**Maximum zone-centre vibration frequency of GaBAsN (P-6m2) as a function of share of Ga replaced by Al**

For GaBAsN (P-6m2), I searched for the share of Ga replaced by Al that gives a maximum zone-centre vibration frequency of 939 cm⁻¹, within 2 cm⁻¹. The runs used PBE+D3(BJ) in VASP 6.6.1. I can only run it at 0, 33.3, 66.7 and 100 %.

The first run, at 0 %, gives 912 cm⁻¹. Since the first run already used a setting at the end of the range, there was nowhere to go but back. Its value had been too low. I moved to 66.7 %. That run gives 938 cm⁻¹. That is close enough to the target of 939 cm⁻¹, and I stopped there.